Looking among crystals of three elements for a given mean nearest-neighbour distance

I go through 12 crystals of three elements one by one, calculating the mean nearest-neighbour distance with r2SCAN in VASP 6.6.1, until one is within 0.0400 Å of 1.8822 Å. I already have the mean atomic mass for each of them:

\begin{tabular}{lrr}
\hline
candidate & structure & mean atomic mass (u) \\
\hline
LuScO3 & R32 & 53.58 \\
ZnBe2Br6 & C222 & 62.54 \\
Cd2TeSe & P4/nmm & 107.85 \\
Ca3AsCl3 & Pm-3m & 43.07 \\
CdSnSb2 & I-42d & 118.66 \\
Ga3InAs4 & P3m1 & 77.96 \\
Rb2PdBr6 & Fm-3m & 84.09 \\
Mg5ZnO6 & P-6m2 & 23.57 \\
HfWSi4 & Amm2 & 79.11 \\
VCdO3 & Cmcm & 42.27 \\
BaRh2B2 & I4/mmm & 72.95 \\
ZnGe2O5 & P-1 & 36.33 \\
\hline
\end{tabular}

Earlier results for crystals of three elements show that those with a higher mean atomic mass mostly have a larger mean nearest-neighbour distance. I use this to choose the next candidate.

The first crystal I calculate is LuScO3, with a mean nearest-neighbour distance of 2.1333 Å. Since the value is too high, I pick ZnGe2O5, whose mean atomic mass is lower at 36.33 u. Result: 1.8164 Å. The linear estimate from the last two results is a mean atomic mass of roughly 39.91 u. The closest remaining candidate is VCdO3, at 42.27 u. Result: 1.8675 Å. That is the one. I stop here.